Goal: a volume per atom of 22.19 Å³, within 0.60 Å³, among 12 crystals of space group Ia-3. Candidates are calculated singly with PET-OMat-S in UPET. Each candidate comes with its mean atomic mass, which is already known:

```
candidate  mean atomic mass (u)
Sn                        118.7
Zn3As2                     69.2
Si                         28.1
Ge                         72.6
C                          12.0
Al2O3                      20.4
Ga2O3                      37.5
Mg3P2                      27.0
Cd3P2                      79.8
V2O3                       30.0
Zn3P2                      51.6
In2O3                      55.5
```

Earlier results for crystals of space group Ia-3 show that those with a higher mean atomic mass mostly have a larger volume per atom. This guides the choice of the next candidate. Starting with Zn3As2, the volume per atom comes out as 21.16 Å³. The result is too low. With a higher mean atomic mass of 72.6 u, Ge is next and gives 21.80 Å³. This crystal is the one sought, and the search ends.